# Screening crystals of space group P3m1 that contain nitrogen for a target elastic constant C33

Task: find which of 8 crystals of space group P3m1 that contain nitrogen has an elastic constant C33 of 280 GPa, within 10 GPa. Elastic constant C33 is calculated one candidate at a time with MACE-MPA-0 in MACE. The volume per atom of each candidate is known from earlier calculations and is listed below.

| candidate | volume per atom (Å³) |
|---|---|
| HfMoN | 13.4 |
| HgSiSbN | 21.9 |
| HgSiPN | 17.8 |
| Zr2HfCN2 | 12.3 |
| TiNbN2 | 12.4 |
| HgSiAsN | 19.3 |
| AlGa4InN6 | 12.2 |
| NbMo7N8 | 10.1 |

The choice is guided by earlier results for crystals of space group P3m1 that contain nitrogen: where the volume per atom is larger, the elastic constant C33 is mostly lower. Candidate one, AlGa4InN6, yields 333 GPa. To bring the value down, TiNbN2 (volume per atom 12.4 Å³, so larger) is tried: 274 GPa. The target is met within the tolerance, and this crystal ends the search.